### Finding the pressure that gives ZnTe (zinc blende) a target minimum direct gap

For ZnTe (zinc blende), I want the pressure that puts the minimum direct gap at 2.341 eV, within 0.010 eV. The runs use G0W0@PBEsol in VASP. The crystal structures had been relaxed with PBEsol before these calculations. My calculations cover 0, 0.5, 1, 1.5 and 2 GPa and nothing else.

Starting at 0 GPa, I get 2.235 eV.
The first run uses the setting at one end of the range and gives a value that is too low. Only settings on one side remain, so 0.5 GPa comes next. It gives 2.288 eV.
A straight line through the last two runs reaches the target at about 1.00 GPa. The nearest available setting is 1 GPa, which gives 2.338 eV.
This result is within the tolerance, which ends the search after three runs.

Here is the complete set of runs, in the sequence in which I performed them.

```
pressure (GPa)  minimum direct gap (eV)
0                                 2.235
0.5                               2.288
1                                 2.338
```